The goal is a uniaxial stress of 0.9 GPa for AlGa2InP2N2 (P2), with a tolerance of 0.2 GPa, and the setting we vary is the strain along [010] under uniaxial stress. Each run is a PET-MAD-S 1.6 calculation in UPET 0.3.1. Runs exist for -2, -1, +1 and +2 %. Those are the only settings we can pick from.

At -2 %, the first calculation comes out at -2.0 GPa. The value so far is too low. We know that more stretching needs more tensile stress, so the next setting should lie on the side that corrects this. That points to +1 %, which gives 0.9 GPa. That is within the tolerance, so the search ends here, after two runs.